At which biaxial strain in the (001) plane does the in-plane stress of La3BePS4 (P-43m) reach −0.77 GPa, within 0.20 GPa? Calculations with PET-OMAD-S in UPET 0.3.1 answer this. The available settings are -2, -1, +1 and +2 %, and no other values can be run.

At +2 %, the first calculation gives 1.75 GPa.

The value so far is too high. Since more stretching needs more tensile stress, the next setting to try is +1 %, which gives 0.93 GPa.

From a straight line through the two latest points, the target should be near −1.1 %. At −1 %, the nearest possible setting, we get −0.85 GPa.

That result is close enough to −0.77 GPa, and the search stops after three runs.